Choice of biaxial strain in the (0001) plane to reach a specified volume per atom for GeSn (R-3m)

The question addressed here is which biaxial strain in the (0001) plane gives GeSn (R-3m) a volume per atom of 29.13 Å³, to within 0.10 Å³. Runs are carried out with PBEsol in VASP. It should be borne in mind that the workflow permits runs at -1.5, 0, +1.5 and +3 % alone.

At -1.5 %, the starting point, the result is 27.96 Å³. It is known that stretching a crystal usually gives it more volume. With the present value too low, the search therefore moves to +1.5 %, which returns 29.20 Å³. This falls within tolerance, so the search is complete after two runs.